To find the strain along [0001] under uniaxial stress at which LaAl2Ge2 (P-3m1) has a volume per atom of 22.786 Å³ (within 0.010 Å³), I did a series of MACE-MPA-0 runs with MACE 0.3.16. Bear in mind that the only settings available for runs are -2, -1, 0, +1 and +2 %.

I started at 0 %, which gave 22.682 Å³. So far the value had come out too low. As stretching a crystal usually gives it more volume, the sensible next step was +1 %, and that run gave 22.736 Å³. Going by a straight line through the two most recent runs, the target should lie near +1.9 %. I used the nearest available setting, +2 %, which gave 22.789 Å³. That falls within the tolerance, so no further runs were needed.

All the runs are set out below in chronological order.

| strain (%) | volume per atom (Å³) |
|---|---|
| 0 | 22.682 |
| 1 | 22.736 |
| 2 | 22.789 |